**Setting the volume per atom of Sc2AlBiO6 (R3) by varying the biaxial strain in the (0001) plane**

At what biaxial strain in the (0001) plane does the volume per atom of Sc2AlBiO6 (R3) reach 11.47 Å³, to within 0.03 Å³? We answer this with PBEsol calculations in GPAW. Calculations are available only at -2, -1, 0, +1 and +2 %, so the answer has to be one of these settings.

We begin at -2 % and obtain 11.23 Å³. At present the result is too low. We know that stretching a crystal usually gives it more volume, and this points towards -1 %. That setting gives 11.35 Å³. Drawing a straight line through the last two results, we expect the target near 0.0 %. We therefore run at 0 %, the closest available setting, and obtain 11.47 Å³. This lies within the tolerance, so 11.47 Å³ counts as reached after three runs in total.